The in-plane stress of ZnO (wurtzite) as a function of biaxial strain in the (0001) plane

Goal: an in-plane stress of −1.79 GPa for ZnO (wurtzite), within 0.30 GPa, by choice of biaxial strain in the (0001) plane. The runs are done with PBE+D3(BJ) in VASP 6.6.1. Only the settings -1.5, -0.75, +0.75 and +1.5 % are available for runs.

A first run at −1.5 % returns −3.22 GPa. It is known that more stretching needs more tensile stress. The value so far is too low, so the next run uses −0.75 %, with a result of −1.60 GPa. The result lies within the tolerance, and the target of −1.79 GPa is met after two runs.